SrFeO2 (P4/mmm): biaxial strain in the (001) plane needed for a given maximum atomic spin moment

SrFeO2 (P4/mmm), maximum atomic spin moment. Want 2.744 μB, within 0.010 μB. Will scan biaxial strain in the (001) plane. PBEsol calculations in Quantum ESPRESSO. We can compute at 0, +0.8, +1.6 and +2.4 % and at no other settings.

Initial setting 0 %. Got 2.554 μB. The value from the first run was too low. That run was already at an end of the available settings. So the search moves to the one side left. Next is +1.6 %, with 2.695 μB. By a straight line through the last two points, the target lies at about +2.16 %. The run at +2.4 %, the closest setting available, gives 2.751 μB. That is within the tolerance. We stop here.